## Finding the right biaxial strain in the (001) plane for a chosen volume per atom in PdPtSi2 (Pmc2_1)

We look for the biaxial strain in the (001) plane that gives PdPtSi2 (Pmc2_1) a volume per atom of 14.867 Å³, within 0.020 Å³. Each run is a PBE calculation in CP2K 2026.2. Runs were possible at a fixed set of settings only. These were -3, -2, -1 and 0 %.

We start at 0 %. The result is 15.270 Å³.

The search tries -2 % next and gets 14.984 Å³. The reason for this choice is simple. The value was too high, and stretching a crystal usually gives it more volume.

A straight line through the last two runs hits the target at about -2.8 %. The nearest available setting is -3 %. It gives 14.866 Å³.

That is within the tolerance, and the search ends.

The following table gathers the runs described above, in the order they were done.

```
strain (%)  volume per atom (Å³)
0                         15.270
-2                        14.984
-3                        14.866
```